Tuning the maximum atomic spin moment of NbCo2 (cubic Laves) by biaxial strain in the (001) plane

Calculations with PBE, performed in GPAW 26.7.0, are used to determine the biaxial strain in the (001) plane at which NbCo2 (cubic Laves) attains a maximum atomic spin moment of 0.161 μB, within 0.020 μB. Runs are restricted to the settings -3, -1.5, 0, +1.5 and +3 %.

The first run, at −1.5 %, gives 0.006 μB. Since the value is too low and its dependence on the setting is not yet known, a further run is made at +1.5 %. It gives 0.280 μB. A straight line through the last two runs reaches the target at about +0.2 %. The nearest available setting, 0 %, gives 0.151 μB. This satisfies the tolerance. In total the search comprised three runs.